Target: a minimum direct gap of 4.679 eV within 0.100 eV, among 11 crystals of two elements. Each candidate is calculated in turn with HSE06@PBE in GPAW 26.7.0. Structures were relaxed beforehand with PBE+D3(BJ).

Known mean atomic mass of each candidate:

```
candidate          mean atomic mass (u)
In2Se3 (Pnma)                     93.31
BiI3 (R-3)                       147.42
BeCl2 (CdI2 type)                 26.64
ZrS2 (P2_1/c)                     51.78
HC (P-3m1)                         6.51
Nb2O5 (C2/c)                      37.97
ZnO (P4_2/mnm)                    40.69
As2S3 (C2/m)                      49.20
Bi2Se3 (Pnma)                    130.97
PbI2 (R-3m)                      153.67
Ta2Se5 (Pmmn)                    108.11
```

The search is guided by earlier results for crystals of two elements: where the mean atomic mass is higher, the minimum direct gap is mostly smaller.

For BeCl2, the first candidate, minimum direct gap is 7.675 eV.

Above the target, so a higher mean atomic mass is tried next. Ta2Se5, at 108.11 u, gives 1.683 eV.

Linear estimate: mean atomic mass of about 67.38 u. Closest remaining candidate ZrS2 (51.78 u) gives 1.991 eV.

Since the target is undershot, the next candidate is Nb2O5, whose mean atomic mass is lower at 37.97 u, and it returns 4.710 eV.

Match found after four runs: this crystal meets 4.679 eV within tolerance.